This section determines the biaxial strain in the (110) plane that gives Ga2HgSe4 (I-4) a minimum direct gap of 0.89 eV, within 0.01 eV, from PBEsol calculations in GPAW 26.7.0. The available settings are limited to -3, -2, -1 and 0 %.

Our starting point is 0 %, with a result of 0.94 eV. The result at the extreme setting exceeds the target, which leaves settings on a single side. Of these, -2 % is the next to run, and it returns 0.86 eV.

A straight line through the last two runs reaches the target at about -1.2 %. The nearest available setting is -1 %, which gives 0.91 eV. Between -2 % and -1 %, two adjacent settings, the result passes the target of 0.89 eV, but neither run lands within the tolerance. We report -1 % as the closest, with 0.91 eV. Linear interpolation places the target at about -1.4 %.